Matching a wanted band gap within crystals that contain oxygen

The task is to find which of 15 crystals that contain oxygen reaches a band gap of 2.1 eV ±0.2 eV. Candidates are run one by one with PBE+D4 in CP2K. The structures were relaxed with PBE beforehand. The mean atomic mass is already known for each candidate:

| candidate | mean atomic mass (u) |
|---|---|
| GaInO3 (R32) | 46.51 |
| Ga2O3 (C2/m) | 37.49 |
| InCuO2 (P4mm) | 52.59 |
| Ca2GaAuO4 (P4/mmm) | 51.36 |
| KCu7O4 (C2/m) | 45.66 |
| Cs2Na2Sb2O5 (Cm) | 57.76 |
| InBiSeO2 (I4mm) | 86.95 |
| Na3AuO2 (R-3c) | 49.66 |
| NaAuO2 (C2/m) | 62.99 |
| AlHO2 (Pnma) | 15.00 |
| TeO3 (R-3c) | 43.90 |
| LaAlO3 (cubic perovskite) | 42.78 |
| In2O3 (Ia-3) | 55.53 |
| Zn5CdO6 (P31m) | 44.61 |
| Li2CO3 (C2/m) | 12.31 |

For crystals that contain oxygen, previous calculations show mean atomic mass and band gap mostly moving in opposite directions: a higher mean atomic mass, a smaller band gap. The choice follows from that.

Starting with Ca2GaAuO4: 0.0 eV.

Fell short. Next, Ga2O3, whose mean atomic mass is lower at 37.49 u, gives 1.9 eV.

So this one matches 2.1 eV, and the search ends here.